# Adjusting strain along [100] under uniaxial stress to reach a chosen mean nearest-neighbour distance in Mo2C (Pbcn)

I wanted to find the strain along [100] under uniaxial stress at which the mean nearest-neighbour distance of Mo2C (Pbcn) reaches 2.0950 Å, within 0.0005 Å, using PET-MAD-S 1.6 calculations in UPET. In this setup, runs are possible only at -3, -1.5, 0, +1.5 and +3 %.

The first run, at 0 %, gave 2.0969 Å. The last value was too high. Because stretching a crystal usually moves its atoms apart, I chose -3 % for the next run, and it gave 2.0937 Å.

A straight line through the last two runs reaches the target at about -1.8 %. The nearest available setting is -1.5 %, which gave 2.0951 Å. The result lies within the tolerance of the target, so no further runs are needed.